Calculations with EAM in LAMMPS 22 Jul 2025 were used to find at which biaxial strain in the (001) plane the density of W3Mo2 (Fmmm) came to 15.46 g/cm³, within 0.04 g/cm³. At no setting other than -2, -1, 0, +1 and +2 % was a run possible.

Starting at 0 %, the calculation returned 15.63 g/cm³. The value so far was too high. Since stretching a crystal usually lowers its density, the next run used +2 %, which gave 15.27 g/cm³. A linear estimate from the last two runs gave about +0.9 %, and the calculation was therefore made at +1 %, the nearest setting, yielding 15.45 g/cm³. The target of 15.46 g/cm³ was thereby met within the tolerance, and the search ended after three runs.